Setting the lattice parameter c of SiS2 (P3_221) by varying the pressure

Using the unnamed code with HSE06, runs at several settings were made to find the pressure at which the lattice parameter c of SiS2 (P3_221) is 6.6602 Å, within 0.0070 Å. Only the settings 0, 1.5, 3 and 4.5 GPa were available for the runs.

A first run was made at 0 GPa and gave 6.7971 Å. Physics gives a clear hint here: pressure usually shortens the lattice parameters. With the value too high, the next setting to try was 3 GPa, and it produced 6.6988 Å.

According to a straight line through the last two points, the target lies at about 4.2 GPa. The nearest setting that can be used is 4.5 GPa, which gives 6.6566 Å. Since this result lies within the tolerance, the search was complete after three runs.